This section searches 12 films that contain molybdenum for one whose density of states near the Fermi level is 0.41 states/eV per atom, within 0.03 states/eV per atom. Each candidate is calculated separately with PBE in the unnamed plane-wave code. Earlier calculations give the following values of mean nearest-neighbour distance for the candidates.

| candidate | crystal structure | film | mean nearest-neighbour distance (Å) |
|---|---|---|---|
| WMoN2(11-20) | P3m1 | 8.8 Å | 1.9930 |
| TaW2MoSi8(100) | – | 9 Å, Ta at the surface | 2.5609 |
| TaW2MoN4(11-20) | P3m1 | 5.8 Å | 2.0721 |
| Ta3V2MoC6(11-20) | – | 9 Å, Mo at the surface | 2.1101 |
| Mo2SiGe(100) | P2_1 | 9.9 Å | 2.5178 |
| Ru3Mo(0001) | P6_3/mmc | 8.6 Å | 2.5621 |
| NbMoN2(11-20) | P3m1 | 5.8 Å | 2.0730 |
| NbMo2CN2(11-20) | P3m1 | 8.8 Å | 2.1061 |
| NbMo(010) | Cmmm | 6.9 Å | 2.7378 |
| TiAl6Mo(010) | C2/m | 3.8 Å | 2.6166 |
| IrMoO5(010) | Amm2 | 5.9 Å | 1.8901 |
| VNi4Mo(110) | C2/m | 9.8 Å | 2.4611 |

The choice was guided by a trend found in earlier results for films that contain molybdenum: where the mean nearest-neighbour distance is larger, the density of states near the Fermi level is mostly higher as well.

1. For the first candidate, VNi4Mo(110), the density of states near the Fermi level comes out as 1.01 states/eV per atom.
2. This result is too high, so a crystal with a smaller mean nearest-neighbour distance is taken next: IrMoO5(010), with 1.8901 Å. It gives 0.41 states/eV per atom.

The target is met by IrMoO5(010), at 0.41 states/eV per atom, after two runs.